# Selecting a crystal from point defects in crystals that contain gallium by its substitution energy

The task is to find, among 12 point defects in crystals that contain gallium, one with a substitution energy of 1.22 eV to within 0.20 eV. I run MACE-MPA-0+D3(BJ) in MACE for one candidate after another. The change in volume per atom of each candidate is known from earlier calculations and is listed below.

```
candidate,crystal structure,defect,change in volume (%)
MgGa2O4,spinel,"Bi-doped, cell of 28 atoms",5.33
AlGa2SbP2,P3m1,"Ge-doped, cell of 24 atoms",0.92
AlGaO3,C2/m,"In-doped, cell of 30 atoms",3.98
Ga2InAsP2,I-4m2,"S-doped, cell of 30 atoms",-0.65
Ga2Se3,I4_1md,"Bi-doped, cell of 40 atoms",1.00
ScGaBi2O6,R3,"Ge-doped, cell of 40 atoms",-0.26
Ga4SbAsP2,P3m1,"Se-doped, cell of 32 atoms",-1.18
GaInSeS,P3m1,"Pb-doped, cell of 32 atoms",1.52
GaBP2,P3m1,"Mg-doped, cell of 36 atoms",-0.01
AlGaIn2O6,P-6m2,"Cd-doped, cell of 40 atoms",3.03
Al2Ga3As5,R3m,"Cd-doped, cell of 30 atoms",1.69
Ga4As3P,P-43m,"S-doped, cell of 32 atoms",0.09
```

For point defects in crystals that contain gallium, earlier results link a larger change in volume per atom to a higher substitution energy in most cases. I pick candidates with this in mind.

For Bi-doped Ga2Se3, the first candidate, the substitution energy comes out as 1.67 eV. Above the target. A crystal with a smaller change in volume per atom comes next, Ge-doped AlGa2SbP2 with 0.92 %, giving 1.06 eV. That matches the target of 1.22 eV within the tolerance, and I stop after two runs.